For ZnSnO3 (R3c), the biaxial strain in the (0001) plane is sought at which the band gap comes to 2.434 eV within 0.020 eV. The runs use HSE06@PBE in GPAW. Structural relaxation preceded these calculations and used PBE. Calculations are available only at the following settings: 0, +1, +2 and +3 %.

The run at +2 % comes first and gives 2.512 eV. A second run is needed to find the direction, since the value is too high. At 0 % it gives 2.732 eV.

Drawing a straight line through the last two results puts the target near +2.7 %. At +3 %, the nearest setting, the value is 2.428 eV. The value falls inside the tolerance around the target, 2.434 eV, and the search ends.